### Screening crystals of two elements for a given density

Which of 13 crystals of two elements has a density of 13.8 g/cm³, within 0.3 g/cm³? We answer this by calculating the density of one candidate after another with HSE06 in the unnamed code.

The mean atomic mass, known beforehand for all candidates, is given in the table below.

| candidate | mean atomic mass (u) |
|---|---|
| Ga2Ru (P4/mmm) | 80 |
| V2Sn (I4/mmm) | 74 |
| WO3 (P4/ncc) | 58 |
| CoGe2 (fluorite) | 68 |
| NbW (Cmmm) | 138 |
| SiSn (P6_3mc) | 73 |
| CoGe2 (I4/mmm) | 68 |
| BaGa2 (P6/mmm) | 92 |
| WO3 (Pbcn) | 58 |
| Ta4Al3 (P6/mmm) | 115 |
| Pd2Si (P-62m) | 80 |
| ZrO2 (C2/m) | 41 |
| Cu3Ge (I4/mmm) | 66 |

Earlier results for crystals of two elements show that those with a higher mean atomic mass mostly have a higher density. This guides the choice of candidates.

The calculation begins with CoGe2 (fluorite) and yields 7.8 g/cm³.

Since the result falls short of the target, the next candidate has a higher mean atomic mass. This is Ta4Al3 (115 u), which gives 11.5 g/cm³.

This is below the target, so a crystal with a higher mean atomic mass is next: NbW, with 138 u. It gives 13.8 g/cm³.

This crystal is therefore the one sought, found after three runs.